For ZnCd2S3 (Imm2), the pressure is sought at which the lattice parameter b equals 12.2020 Å within a tolerance of 0.0200 Å. The lattice parameter b is calculated with PET-OMat-S using UPET. Calculations are available only at 0, 1.5, 3 and 6 GPa.

A first calculation at 0 GPa yields 12.2470 Å. Pressure usually shortens the lattice parameters, as is known. As the value so far is too high, the search continues with 3 GPa, which produces 12.0603 Å.

The target lies between the results at 0 GPa and 3 GPa, so the next run is made at 1.5 GPa, between the two. It gives 12.1486 Å. No available setting meets the target. The results for the adjacent settings 0 GPa and 1.5 GPa bracket 12.2020 Å, yet both fall outside the tolerance. The nearest result is that of 0 GPa, namely 12.2470 Å, and a straight line between the two results reaches the target at roughly 0.7 GPa.